## Finding the strain along [110] under uniaxial stress that gives CaF2 (fluorite) a chosen band gap

Which strain along [110] under uniaxial stress gives CaF2 (fluorite) a band gap of 7.109 eV, within 0.004 eV? To find out, we calculate the band gap with PBE in SIESTA at several settings. We can carry out runs at -1.5, -0.75, 0, +0.75 and +1.5 % and at no other settings.

Our first calculation is made at 0 %. It gives 7.101 eV.

The value is too low, but from one run we cannot tell the direction. So we try +1.5 %, which gives 7.043 eV.

Wrong direction, then. At −1.5 %, on the other side, the result is 7.124 eV.

The last two points, joined by a straight line, reach the target at about −0.94 %. At −0.75 %, the nearest setting, the result is 7.112 eV.

The search is finished, since this value is close enough to 7.109 eV. It took four runs.